The aim is to find the biaxial strain in the (0001) plane giving Co3NiSi4 (R3) a mean nearest-neighbour distance of 2.320 Å, accurate to 0.001 Å. Each run is a PBEsol calculation in VASP 6.6.1. The set of possible runs is fixed: -0.75, 0, +0.75 and +1.5 %.

We start at 0 %, which gives 2.306 Å. As stretching a crystal usually moves its atoms apart, and the result so far is too low, +1.5 % is tried next. It yields 2.320 Å. That is within the tolerance, and the search is complete.